Problem: which of the 15 crystals of space group I-4 has a maximum zone-centre phonon frequency without LO shift of 796.0 cm⁻¹, to within 20.0 cm⁻¹? The maximum zone-centre phonon frequency without LO shift is calculated with MACE-MPA-0 in MACE, one candidate at a time.

Earlier calculations give the mean nearest-neighbour distance of each candidate, listed below.

```
candidate   mean nearest-neighbour distance (Å)
Mg4SiGeO8                                1.7930
BeCd4Se5                                 2.4723
B2AsPO8                                  1.5025
HfGe2SnO8                                1.8513
ScAlIn2N4                                2.0113
ScTa2AlO8                                1.8950
ScTaSi2O8                                1.7395
LiLaZrHfO6                               2.1685
Y2WSiO8                                  1.8524
Zn4SiGeO8                                1.7942
Li2CdSiSe4                               2.4251
LiAgB2O4                                 1.7009
MgCu4O5                                  1.9649
ZnSi2GeN4                                1.8740
AlGa4As5                                 2.4791
```

Earlier results suggest that, for crystals of space group I-4, a larger mean nearest-neighbour distance usually comes with a lower maximum zone-centre phonon frequency without LO shift, so we choose accordingly.

The first candidate is B2AsPO8. Its maximum zone-centre phonon frequency without LO shift comes out at 1106.9 cm⁻¹. Above target, so the next candidate has a larger mean nearest-neighbour distance. This is ScTa2AlO8, at 1.8950 Å, giving 789.9 cm⁻¹. That matches the target within the tolerance, and the search is complete after two runs.